**Finding the biaxial strain in the (001) plane that gives Al5Co4Ni (P4/m) the mean nearest-neighbour distance I want**

Which biaxial strain in the (001) plane brings the mean nearest-neighbour distance of Al5Co4Ni (P4/m) to 2.4672 Å, within 0.0002 Å, can be answered with PBE calculations in GPAW 26.7.0, and that is what was done here. Only -3.6, -2.4, -1.2 and 0 % are available as settings for the runs.

The search begins at 0 %, which gives 2.4775 Å. The value so far is too high, and since stretching a crystal usually moves its atoms apart, the next setting to try is -2.4 %, which gives 2.4676 Å. The direction was right, but the step was too small. Going further, to -3.6 %, yields 2.4671 Å. That falls within the tolerance, so no further runs are needed.